We seek the pressure for which the calculated volume per atom of Sr2HfSnO6 (P4/mmm) equals 12.50 Å³ within 0.04 Å³. All runs use LDA in VASP 6.6.1. Only the settings 0, 3, 6, 9 and 12 GPa can be computed.

We begin at 3 GPa, which yields 13.03 Å³. Result so far: too high. Physical basis for the next step: pressure lowers the volume per atom. Next setting: 6 GPa, giving 12.84 Å³.

A straight line through the last two points puts the target near 11.4 GPa. We run at 12 GPa, the nearest available setting, and obtain 12.49 Å³. The target is reached within the tolerance after three runs, and the search ends here.